The task: find one of 13 crystals of space group P4/nmm whose mean nearest-neighbour distance is 2.326 Å, within 0.040 Å. We calculate candidates one by one with r2SCAN in VASP. We already know the mean atomic mass for each candidate:

```
candidate   mean atomic mass (u)
CsRbS                       83.5
NiPdGe                      79.2
ZnAlFe2Co4                  55.0
HfTaSi                     129.2
KMgBi                       90.8
ZrAgGe2                     86.1
KCdBi                      120.2
Mn2Sb                       77.2
Sn2TeSe                    111.0
HfSiSe                      95.2
LaAgSb2                    122.6
KLaTiO4                     41.4
LiBeP                       15.6
```

We draw on earlier results for crystals of space group P4/nmm. In these, a higher mean atomic mass mostly means a larger mean nearest-neighbour distance. That steers the choice.

We start with KMgBi. The result is 3.217 Å. This is too high. So we pick a crystal with a lower mean atomic mass: LiBeP, with 15.6 u. It gives 2.336 Å. This crystal meets the target. No further calculation is needed.